One candidate at a time, the maximum atomic spin moment of 11 crystals of three elements is calculated with LDA in CP2K until one comes to 2.256 μB, within 0.200 μB. The crystal structures had been relaxed beforehand with rev-vdW-DF2. Earlier calculations give the density of states near the Fermi level of each candidate:

```
candidate  structure  DOS within 0.2 eV of the Fermi level (states/eV per atom)
MnNiTe2          R3m                                                       0.47
CrPI             R3m                                                       0.62
Fe2AsCl         P4mm                                                       0.44
CrPI           P-6m2                                                       0.66
CrCuTe2        P-4m2                                                       0.59
Mn2BiP2     P6_3/mmc                                                       0.72
ZnNiO2          R-3m                                                       0.53
CrPCl          P-6m2                                                       2.30
CrPb2N2       I4/mmm                                                       0.85
MnPSe3          C2/m                                                       0.36
Mn2Sb2Te5      P-3m1                                                       0.16
```

Among crystals of three elements, a higher density of states near the Fermi level mostly goes with a smaller maximum atomic spin moment, according to earlier results. The search uses this. Starting with CrPI (P-6m2) gives a maximum atomic spin moment of 4.048 μB. To bring the value down, CrPb2N2 is taken next, with a higher density of states near the Fermi level of 0.85 states/eV per atom. It gives 0.000 μB. Linear estimate: density of states near the Fermi level about 0.74 states/eV per atom. Nearest remaining candidate: Mn2BiP2, at 0.72 states/eV per atom. Result: 2.804 μB. Outcome: none. Interval for the density of states near the Fermi level, from the results and the search rule: 0.72 states/eV per atom to 0.85 states/eV per atom. Untried candidates in that interval: none. Closest result: Mn2BiP2, 2.804 μB.